At which biaxial strain in the (100) plane does the strain normal to the plane of Mo4Te2SeS5 (Cm) reach 0.9 %, within 0.1 %? This is answered with rev-vdW-DF2 calculations in Quantum ESPRESSO. Only the following settings can be run: -1.5, -0.75, +0.75 and +1.5 %.

The first run, at -0.75 %, gives 0.4 %. So far the result is too low. From physics we know that a crystal that is stretched in a plane usually gets thinner across it. Following that, the next run is at -1.5 %, which gives 0.9 %. Since this lies within the tolerance, the setting is accepted and the search ends.